Among 11 crystals of two elements, the aim is to find one with a mean nearest-neighbour distance of 2.89 Å, within 0.04 Å, by calculating the mean nearest-neighbour distance with r2SCAN in VASP for one candidate after another. Already known for each candidate is the mean atomic mass, given in the following table.

| candidate | structure | mean atomic mass (u) |
|---|---|---|
| Ag2I3 | R-3c | 119 |
| CuAg | Pmma | 86 |
| AuO | P2_1/c | 106 |
| TaSi | Cmmm | 105 |
| Rh2As | antifluorite | 94 |
| AsTe | rock salt | 101 |
| MgO | Pm-3n | 20 |
| PdSb4 | Ccce | 119 |
| YBr3 | ReO3 type | 82 |
| Be2C | antifluorite | 10 |
| NbTe4 | P4/mcc | 121 |

The choice is guided by earlier results for crystals of two elements: in these, a higher mean atomic mass mostly comes with a larger mean nearest-neighbour distance.

1. The first candidate is MgO, and its mean nearest-neighbour distance comes out as 1.97 Å.
2. Since the result is too low, the next candidate has a higher mean atomic mass. This is TaSi, at 105 u, and it gives 2.58 Å.
3. That is too low, so a crystal with a higher mean atomic mass comes next: NbTe4, whose mean atomic mass is 121 u. It gives 2.90 Å.

The crystal thus meets the target within the tolerance, and the search ended.